The question addressed here is at which biaxial strain in its plane the ionisation energy of InBiBr6 (single layer) reaches 7.733 eV, within 0.010 eV, and calculations with VASP 6.6.1 at the HSE06 level are used to answer it. The crystal structures used here had previously been relaxed with PBEsol. Because runs can be performed only at 0, +1.2, +2.4 and +4.8 %, the discussion that follows is confined to these settings.

The opening run is made at +2.4 % and returns 7.848 eV. Being too high, the value calls for a second run to find the direction, and at 0 % this yields 7.735 eV. This lies within the tolerance, and the search ended there.